A target transverse speed of sound among crystals that contain lanthanum

This section describes a search over 16 crystals that contain lanthanum. The target is a transverse speed of sound of 4.089 km/s, with a tolerance of 0.090 km/s, and each transverse speed of sound is computed with PET-OMat-S in UPET, one candidate at a time.

The table below gives the mean nearest-neighbour distance for each candidate, taken from earlier calculations.

| candidate | structure | mean nearest-neighbour distance (Å) |
|---|---|---|
| LaCe2Ir9 | R3m | 2.7636 |
| La4Mn3FeSi4 | Pmm2 | 2.6128 |
| LaVSO2 | P4/mmm | 2.2588 |
| RbLaV2O6 | Fm-3m | 2.1254 |
| LaAlO3 | cubic perovskite | 2.0629 |
| LaAl2BiO6 | P4/mmm | 2.0539 |
| NaLi2LaSb2 | P-3m1 | 2.9416 |
| LaTlSe2 | R-3m | 3.1206 |
| LaNi2Cu3 | Cmmm | 2.5492 |
| LaSc2FeO6 | R3 | 2.0973 |
| LaHfN2 | P4/mmm | 2.4539 |
| SrLaPd4Ge4 | Pmmn | 2.7054 |
| La2ZnAg | P4/mmm | 3.2629 |
| LaCd2Ge2 | P-3m1 | 2.8297 |
| LaPrAl2Si2 | Imm2 | 2.7169 |
| La2AlCoO6 | P4/mmm | 2.0582 |

In crystals that contain lanthanum, as earlier results show, the transverse speed of sound mostly decreases as the mean nearest-neighbour distance becomes larger. This served as our guide in the search.

We start with La4Mn3FeSi4, which gives 2.215 km/s.

Too low, so we move to a smaller mean nearest-neighbour distance. The candidate LaAl2BiO6 has 2.0539 Å and gives 4.007 km/s.

This is within the tolerance of the target value, so this crystal is the one we wanted and no further candidates need to be checked.